# Finding the pressure at which Fe2AsBr (P-6m2) reaches a target mean nearest-neighbour distance

Calculations with PBEsol in Quantum ESPRESSO 7.5 are used to find the pressure at which the mean nearest-neighbour distance of Fe2AsBr (P-6m2) equals 2.354 Å to within 0.003 Å. Only the settings 0, 5, 10 and 15 GPa were available for the runs.

The first run, at 5 GPa, gives 2.381 Å. It is known that pressure usually brings the atoms closer together. With the present value too high, the next run therefore uses 10 GPa, which yields 2.362 Å. Moving on in the same direction, the next run is at 15 GPa and gives 2.349 Å. Neither of the adjacent settings 10 GPa and 15 GPa meets the tolerance, although the target of 2.354 Å lies between their results. The closest result belongs to 15 GPa, with 2.349 Å. A linear estimate between the two puts the crossing at roughly 13.1 GPa.